# Screening crystals of four elements for a particular effective hole mass

The task is to find, among 15 crystals of four elements, one whose effective hole mass equals 1.129 mₑ to within 0.080 mₑ. Candidates are calculated one after another with r2SCAN, using the unnamed code.

The table below lists the candidates together with their band gap, as obtained in earlier calculations.

```
candidate    structure  band gap (eV)
TaNbAg2O6           R3           2.31
Sc2AlGaN4          I-4           3.20
ZrAl2PbO6          R32           2.44
Ba3ZnP2O        P4/mmm           0.80
ZnSnSbP             Cc           0.53
Zn2Si2SbAs3         C2           1.03
Mg2ZnCdO4         P3m1           1.25
Mg2AlGa3O8          Cm           3.63
Zn2Sn2SbP3          C2           0.66
AlIn2AsP2           Cm           1.38
ThPbI2Br4           Cc           3.26
Li2TaNbO6           R3           4.06
ThPbI5Br            Cc           2.83
Na2BiSbO4           C2           1.53
TaNbH2O6            R3           2.81
```

The choice of candidates is guided by a trend seen in earlier results for crystals of four elements, in which a larger band gap is mostly accompanied by a larger effective hole mass. Beginning with Mg2AlGa3O8, the effective hole mass is found to be 2.199 mₑ. The result exceeds the target, and the search turns to a smaller band gap. The choice is TaNbAg2O6, at 2.31 eV, which yields 1.858 mₑ. The last result lies above the target, which points to a crystal with a smaller band gap. Mg2ZnCdO4, at 1.25 eV, produces 1.126 mₑ. That matches the target of 1.129 mₑ, so this crystal is the one being looked for.